For TiSnSe2S2 (P2/m), the volume per atom depends on the biaxial strain in the (100) plane. Runs with PBE+D3(BJ) in VASP find the biaxial strain in the (100) plane that gives 21.78 Å³, within 0.03 Å³. Calculations can be done at -3, -2, -1 and 0 % and at no other setting.

The first run, at 0 %, gives 21.93 Å³. Result so far: too high. From physics, stretching a crystal usually gives it more volume. The search therefore continues with -1 %, which gives 21.76 Å³. The target 21.78 Å³ is met within the tolerance. The search ends here. Interpolating between runs, the setting for exactly 21.78 Å³ is about -0.88 %.